Which of these 12 crystals that contain silicon has a longitudinal speed of sound of 4.09 km/s, within 0.10 km/s? We calculate the longitudinal speed of sound for one candidate at a time, using PET-OMat-S in UPET 0.3.1. The table below lists the volume per atom for each candidate, taken from earlier calculations.

\begin{tabular}{lr}
\hline
candidate & volume per atom (Å³) \\
\hline
SiGe3 (P-4m2) & 22.87 \\
TaNb2PdSi4 (Pm) & 15.57 \\
SiSn (R-3m) & 27.60 \\
MnSiO4 (Cmmm) & 8.83 \\
Ta3SiC4 (P-43m) & 13.31 \\
Ni2Pt2Si3Ge (Pm) & 14.21 \\
V3MnFe4Co4Si4 (P-43m) & 11.18 \\
ZrNi2PdSi4 (Pm) & 14.38 \\
Ni7PtSi3Ge (Pm) & 11.78 \\
Mn4Co2SiSn (P-4m2) & 12.27 \\
SiGePbC (R3m) & 20.45 \\
ZrNiSi4 (R-3m) & 15.88 \\
\hline
\end{tabular}

Here is a helpful pattern from earlier results: among crystals that contain silicon, the longitudinal speed of sound mostly falls as the volume per atom rises. So we let the volume per atom guide our choice.

1. Our first candidate, MnSiO4, gives 9.33 km/s.
2. We are above the target, which points to a larger volume per atom. The next candidate is SiSn, with a volume per atom of 27.60 Å³, and it gives 4.12 km/s.

So this is the crystal we were looking for, and the search stops here after two runs.